# Picking one of the crystals that contain phosphorus by its minimum direct gap

Among 15 crystals that contain phosphorus, we looked for one with a minimum direct gap of 1.66 eV, within 0.10 eV. The minimum direct gap was calculated with vdW-DF-cx in SIESTA, candidate by candidate.

Each candidate had a volume per atom from previous calculations. These values are listed below.

| candidate | structure | volume per atom (Å³) |
|---|---|---|
| BP | wurtzite | 11.924 |
| AlGa2As2P | Cm | 22.634 |
| Cd4P6ICl | C2 | 22.557 |
| K4HgP2 | R-3m | 34.103 |
| ZnSnP2 | I-42d | 23.131 |
| NaLi2P | Heusler | 15.678 |
| Al2AsP | R3m | 22.120 |
| K3P | P6_3/mmc | 34.671 |
| Y2AsPO8 | I-4m2 | 12.611 |
| Ga3P2N | Cmc2_1 | 17.274 |
| In6AsP5 | R3 | 26.641 |
| PHF2 | P2_12_12_1 | 11.849 |
| MgGeP2 | Pna2_1 | 22.837 |
| Al3CuP2Se2 | P-4m2 | 21.531 |
| In5AsP4 | R3m | 26.782 |

Among crystals that contain phosphorus, a larger volume per atom had mostly gone with a smaller minimum direct gap in earlier results. We used this to choose.

1. A first calculation on ZnSnP2 gave a minimum direct gap of 0.75 eV.
2. Too low. The next candidate needed a smaller volume per atom. Ga3P2N had 17.274 Å³ and gave 1.47 eV.
3. A straight line through the last two results put the target at a volume per atom of about 15.728 Å³. Of the crystals left, NaLi2P came nearest, with 15.678 Å³. It gave 2.20 eV.

The search ended without a match. The results so far and the search rule put the wanted volume per atom between 15.678 Å³ and 17.274 Å³. No untried candidate lay in that range. The closest result was that of Ga3P2N, at 1.47 eV.